At which biaxial strain in the (001) plane does the minimum direct gap of ZrO2 (P4_2/nmc) come to 4.16 eV, within 0.01 eV? Runs with PBEsol in VASP 6.6.1 were made to find out. The set of settings was fixed in advance at -1.5, -1, -0.5 and 0 %, so runs could be made at these values only.

The first run, at 0 %, gave 4.09 eV. After the first run at an extreme setting gave a value that was too low, the search was limited to settings on one side. The result for −0.5 % was 4.13 eV. A straight line through the last two runs reached the target at about −0.88 %. The nearest setting available, −1 %, gave 4.16 eV. This was close enough to 4.16 eV, and the search was closed after three runs.